This search covers 10 crystals of space group P-3m1. The goal is a mean nearest-neighbour distance of 2.1643 Å, within 0.0300 Å. Candidates are calculated one at a time with PBE in VASP.

Each candidate comes with a known mean atomic mass. Here are the values.

```
candidate   mean atomic mass (u)
In2Ni3Au                   100.4
Au5PdSn6                   150.3
Na3TaNb2O9                  38.6
K2ZrWCl6                    56.6
NbV2B2C                     38.1
Y2SO2                       48.4
NbRu2N3                     56.2
Nb2SiN3                     42.7
TiAl2PbO6                   40.5
Sc2BN3                      23.8
```

Earlier data on crystals of space group P-3m1 help here. In these, the mean nearest-neighbour distance is mostly larger where the mean atomic mass is higher. This tells us which candidate to try.

K2ZrWCl6 is calculated first. Its mean nearest-neighbour distance is 2.7217 Å.

Too high. We move to a lower mean atomic mass and choose Sc2BN3 (23.8 u). The result is 2.0879 Å.

By a straight line through the last two results, we need a mean atomic mass of about 27.8 u. NbV2B2C has 38.1 u, the nearest value left. Its result is 2.1559 Å.

The result is close enough to the target. This crystal is the answer.